Searching among crystals of three elements for a target minimum direct gap

The target is a minimum direct gap of 0.878 eV, within 0.100 eV, among 13 crystals of three elements. Calculations with r2SCAN+rVV10 in VASP were done for one candidate at a time. The crystal structures had already been relaxed with PBEsol before these calculations were done.

The mean atomic mass of each candidate is already known and is listed in the table below.

\begin{tabular}{lrr}
\hline
candidate & structure & mean atomic mass (u) \\
\hline
Zr3HfS8 & P-43m & 59.1 \\
Al2Ge2O7 & C2/c & 28.3 \\
ScGaO3 & C2/c & 32.5 \\
BaHfN2 & R3m & 86.0 \\
Ag2IBr & R3m & 105.6 \\
GaInP2 & P-4m2 & 61.6 \\
Zn3HgTe4 & R3m & 113.4 \\
Si3Ge3N8 & C2 & 29.6 \\
TaSbO5 & Cmcm & 54.7 \\
LiNbS2 & P6\_3/mmc & 41.0 \\
AlGa5As6 & P3m1 & 68.8 \\
Zn2SnO3 & Cm & 49.6 \\
GeSn3O8 & Immm & 46.4 \\
\hline
\end{tabular}

Earlier results for crystals of three elements show that those with a higher mean atomic mass mostly have a smaller minimum direct gap, and this was used to guide the choice of candidates. First, Zn2SnO3 was calculated, and the result is 1.659 eV. Since the result is too high, I moved to AlGa5As6, whose mean atomic mass is higher at 68.8 u, and this gives 1.032 eV. The value is above the target, so the next candidate has a higher mean atomic mass. This is BaHfN2 (86.0 u), which gives 2.584 eV. This is further from the target than before, despite the mean atomic mass of BaHfN2, so the mean atomic mass alone cannot guide the search. I carried on nonetheless. Since the result is too high, I moved to Zn3HgTe4, whose mean atomic mass is higher at 113.4 u, and this gives 0.851 eV. This is close enough to 0.878 eV to meet the tolerance, so this crystal is the one that was wanted.